Among 11 crystals that contain chlorine, we are looking for one whose band gap is 1.97 eV, to within 0.20 eV. Each candidate is calculated in turn with PBEsol in VASP.

The table below gives the volume per atom for each candidate, taken from earlier calculations.

<table>
<tr><th>candidate</th><th>volume per atom (Å³)</th></tr>
<tr><td>RbCl (rock salt)</td><td>35.09</td></tr>
<tr><td>YCuCl4 (I-4)</td><td>21.84</td></tr>
<tr><td>NaCl (P6_3/mmc)</td><td>26.85</td></tr>
<tr><td>Cu2GeCl4 (I4/mmm)</td><td>21.59</td></tr>
<tr><td>HCl (rock salt)</td><td>11.07</td></tr>
<tr><td>NaCl3 (Pm-3n)</td><td>19.70</td></tr>
<tr><td>NiCl3 (P4mm)</td><td>23.08</td></tr>
<tr><td>KCl (CsCl type)</td><td>26.22</td></tr>
<tr><td>NaCl (R3m)</td><td>22.31</td></tr>
<tr><td>RbCl (Immm)</td><td>35.09</td></tr>
<tr><td>ScGaCl6 (R-3)</td><td>29.78</td></tr>
</table>

Earlier results for crystals that contain chlorine show that those with a larger volume per atom mostly have a larger band gap as well. We use this to guide the choice among the candidates.

1. We begin with NaCl (P6_3/mmc), which gives 4.73 eV.
2. The value lies above the target, so we turn to NaCl3, whose volume per atom of 19.70 Å³ is smaller. It comes out at 0.00 eV.
3. From a straight line through the previous two results, the target should sit at a volume per atom near 22.68 Å³. The best match left is NaCl (R3m), whose volume per atom is 22.31 Å³, and it gives 4.79 eV.
4. Joining the last two results with a straight line points to a volume per atom of about 20.77 Å³. Among the remaining crystals, Cu2GeCl4 is closest with 21.59 Å³. It yields 0.00 eV.
5. The value lies below the target, so we turn to YCuCl4, whose volume per atom of 21.84 Å³ is larger. It comes out at 1.98 eV.

That makes this crystal the one we wanted, and the search is done.